Here the task is to find the share of Si replaced by Sn that brings the density of SiC (zinc blende) to 5.45 g/cm³, with a tolerance of 0.20 g/cm³. The runs are done with PET-OMat-S in UPET. My calculations are limited to the following settings: 0, 25, 50, 75 and 100 %.

At 25 % I obtain 4.42 g/cm³.

So far the result is too low, but one point alone does not show the direction. At 0 % I obtain 3.18 g/cm³.

From a straight line through the two latest points I estimate about 46 %. So I run at 50 %, the nearest setting available, and find 5.38 g/cm³.

This is near enough to 5.45 g/cm³, and the search is finished.